Screening crystals that contain tellurium for a target effective electron mass

Among 12 crystals that contain tellurium, I looked for one with an effective electron mass of 0.342 mₑ within 0.020 mₑ, calculating the effective electron mass with PBEsol in Quantum ESPRESSO for one candidate at a time. The following table gives the previously calculated band gap for each candidate.

```
candidate            band gap (eV)
Zn6Te5Se (Cm)                1.049
V2Te2O9 (Fdd2)               2.126
CsLaTe2 (R-3m)               1.471
MgZnAl4Te8 (F-43m)           0.592
Zn2Cd2Te2SeS (P3m1)          0.588
Cd6Te5Se (Cm)                0.498
ZnCd2Te3 (Pm)                0.723
Be4Te3Se (P-4m2)             1.716
Al2PbTe4 (I422)              0.802
ZnCd3TeSe3 (P3m1)            0.455
ZnBeTeSe (P3m1)              1.313
Be2Cd2TeSe3 (P3m1)           1.085
```

For crystals that contain tellurium, previous results indicate that the effective electron mass is mostly larger when the band gap is larger. This guided my selection.

1. The first candidate was ZnCd2Te3, for which I obtained an effective electron mass of 0.062 mₑ.
2. The result lies below the target, which calls for a larger band gap. I took Al2PbTe4, at 0.802 eV, and its calculation gave 0.155 mₑ.
3. The value falls short of the target. I therefore chose a candidate with a larger band gap, namely Zn6Te5Se (1.049 eV), and obtained 0.089 mₑ.
4. The result for Zn6Te5Se moved away from the target, contrary to the rule of thumb, so the band gap is evidently not all that matters. I continued the search nonetheless. Since the result is below the target, the next candidate was Be2Cd2TeSe3, with a larger band gap of 1.085 eV. This gave 0.130 mₑ.
5. With the result too low, I selected ZnBeTeSe, which has a larger band gap of 1.313 eV. It yielded 0.147 mₑ.
6. That is too low. Moving to a larger band gap, I calculated Be4Te3Se, whose band gap is 1.716 eV, and found 0.346 mₑ.

This matches the target of 0.342 mₑ within the tolerance, so the search ended here after six runs.